### Exercise: setting the uniaxial stress of MoP2 (C2/m) by changing the strain along [001] under uniaxial stress

In this exercise, we look for the strain along [001] under uniaxial stress at which MoP2 (C2/m) has a uniaxial stress of 6.09 GPa, to within 0.60 GPa. The calculations use PET-OMat-S in UPET. The available runs cover -2.4, -1.2, +1.2 and +2.4 %, and no other settings.

The calculation at -1.2 % comes out at -2.86 GPa. We move to +2.4 %, since the value so far is too low and more stretching needs more tensile stress. This run gives 6.29 GPa. The result is within the tolerance, and the search is finished after two runs.